We sought, among 16 crystals of three elements, a crystal with a density of 16.63 g/cm³ to within 0.50 g/cm³. Candidates were calculated one after another with PET-OMAD-S using UPET. The following table gives the known mean atomic mass of each candidate.

| candidate | structure | mean atomic mass (u) |
|---|---|---|
| B2AsN | R3m | 28 |
| LiRhO2 | R-3m | 35 |
| CdPb3Te4 | Pm-3m | 156 |
| Ba2GeSn5 | Amm2 | 118 |
| Cs4Cl3F | Pm-3m | 82 |
| ZrNbN2 | C2/m | 53 |
| SiSnP2 | I-42d | 52 |
| Y2GaN3 | Cm | 48 |
| InCuAu2 | P-6m2 | 143 |
| InCuTe2 | C2/m | 108 |
| TaW2Mo | Cmm2 | 161 |
| ZrHf2O6 | Immm | 60 |
| GaIn3O6 | R3 | 51 |
| TaW2Mo2 | Fmm2 | 148 |
| ZnWO4 | F-43m | 52 |
| NaPbI3 | cubic perovskite | 122 |

Earlier results for crystals of three elements show that those with a higher mean atomic mass mostly have a higher density. This trend was used to guide the choice among the candidates. The search started with ZnWO4, whose density comes out as 3.36 g/cm³. To raise the result, we selected a crystal with a higher mean atomic mass: TaW2Mo, at 161 u. Its calculation yields 16.69 g/cm³. This crystal thus satisfies the target of 16.63 g/cm³ within the tolerance and is the one sought.